The task is to find the biaxial strain in the (001) plane at which BaSrZrSnO6 (F-43m) has a density of 6.40 g/cm³, to within 0.02 g/cm³. The density is calculated with PET-MAD-S 1.6 in UPET 0.3.1. Runs are possible at -2, -1, 0, +1 and +2 % and at no other setting.

At 0 %, the first calculation gives 6.23 g/cm³. The value so far is too low. Since stretching a crystal usually lowers its density, the next setting to try is -1 %, which gives 6.32 g/cm³. From a straight line through the two latest points, the target should be near -1.9 %. At -2 %, the nearest possible setting, we get 6.41 g/cm³. Since this value lies within the tolerance, no further run is needed.

For reference, all runs from this solution are collected here in the order they were carried out.

<table>
<tr><th>strain (%)</th><th>density (g/cm³)</th></tr>
<tr><td>0</td><td>6.23</td></tr>
<tr><td>-1</td><td>6.32</td></tr>
<tr><td>-2</td><td>6.41</td></tr>
</table>